### The formation energy of crystals of space group I-4m2: a search for a given value

Calculations with r2SCAN in VASP 6.6.1 were made, one candidate at a time, to find which of 8 crystals of space group I-4m2 reached a formation energy of -0.43 eV/atom, within 0.10 eV/atom. The table below lists the mean nearest-neighbour distance of the candidates, as obtained in earlier calculations.

| candidate | mean nearest-neighbour distance (Å) |
|---|---|
| AlIn2SbAs2 | 2.6048 |
| CdCo4O5 | 1.9919 |
| Mg5Se2S3 | 2.4877 |
| HfMoCN | 2.1588 |
| ZrHf2SiO8 | 1.8392 |
| In2GeS4 | 2.5495 |
| Hf2WSiO8 | 1.8181 |
| ZrHfW2N4 | 2.1919 |

Among crystals of space group I-4m2, earlier results had shown that a larger mean nearest-neighbour distance was mostly accompanied by a higher formation energy. I used this to choose the next candidate. The first candidate was Mg5Se2S3, whose formation energy came out as -1.57 eV/atom. The result was too low. A candidate with a larger mean nearest-neighbour distance was therefore chosen, AlIn2SbAs2 at 2.6048 Å, and it gave -0.37 eV/atom. This crystal therefore matched the target of -0.43 eV/atom, and the search was complete after two runs.